At which strain along [111] under uniaxial stress does the volume per atom of GaSb (zinc blende) reach 30.390 Å³, within 0.030 Å³? Calculations with PBE in VASP 6.6.1 answer this. Runs are possible only at 0, +1, +2 and +3 %.

The first run, at 0 %, gives 30.006 Å³.

It is known that stretching a crystal usually gives it more volume. As the value so far is too low, +1 % is chosen next and yields 30.194 Å³.

From a straight line through the last two results, the target lies near +2.0 %. At +2 %, the closest available setting, the result is 30.395 Å³.

That is close enough to 30.390 Å³, and no further runs are made.